Using MACE-MPA-0+D3(BJ) in MACE 0.3.16, we search for the biaxial strain in the (001) plane that gives Si5GeN8 (Pm) a mean nearest-neighbour distance of 1.7430 Å, within 0.0010 Å. Only the settings -2, -1, 0, +1 and +2 % were available for the calculations.

The search begins at 0 %, with a result of 1.7382 Å. The value so far is too low. Since stretching a crystal usually moves its atoms apart, the next setting should lie on the side that corrects this, so we try +1 %, which gives 1.7423 Å. Since the result now agrees with the target within the tolerance, no further runs are needed.